Search for a target shear modulus among crystals that contain carbon

Which of 10 crystals that contain carbon has a shear modulus of 138.82 GPa, to within 8.00 GPa? The shear modulus is obtained candidate by candidate from r2SCAN+rVV10 calculations in the unnamed code. From earlier calculations, the candidates have the following values of volume per atom.

```
candidate           volume per atom (Å³)
Te2C (Pa-3)                       35.265
TaC (zinc blende)                 13.853
Si3Ge2SnC6 (P-62m)                15.636
Ti2CN (P4/mmm)                     9.730
ZrC (zinc blende)                 16.375
TaC (NiAs type)                   11.640
TiC (rock salt)                   10.083
Se2C (Pa-3)                       29.353
Ti4C3N (Pm-3m)                     9.897
ZrC (NiAs type)                   12.972
```

Among crystals that contain carbon, a larger volume per atom has in earlier results mostly gone together with a lower shear modulus, and the selection follows this relation.

TaC (NiAs type) is taken first and gives 191.94 GPa.

A result above the target calls for a crystal with a larger volume per atom. The next candidate, ZrC (zinc blende) (16.375 Å³), gives 39.92 GPa.

A linear estimate from the last two results puts the target near a volume per atom of 13.295 Å³. The nearest remaining candidate is ZrC (NiAs type), at 12.972 Å³, which yields 137.86 GPa.

The result matches the target of 138.82 GPa within the tolerance, so this is the crystal that was looked for.